Objective: find the pressure at which the lattice parameter c of LuIn2Bi2As (P-6m2) reaches 10.796 Å within 0.010 Å. Each run is a PET-MAD-S 1.6 calculation in UPET 0.3.1. Runs are available only at the following settings: 0, 0.5, 1 and 1.5 GPa.

The initial calculation at 0 GPa yields 11.046 Å. Because pressure usually shortens the lattice parameters, and the value obtained so far is too high, the search moves to 0.5 GPa. This run gives 10.946 Å. Moving further in the same direction, to 1 GPa, gives 10.867 Å. Assuming a linear dependence between the last two runs gives 1.45 GPa. The closest setting available, 1.5 GPa, yields 10.798 Å. The search is terminated: the tolerance is satisfied after four runs.

All runs described above are listed below in order of execution.

| pressure (GPa) | c (Å) |
|---|---|
| 0 | 11.046 |
| 0.5 | 10.946 |
| 1 | 10.867 |
| 1.5 | 10.798 |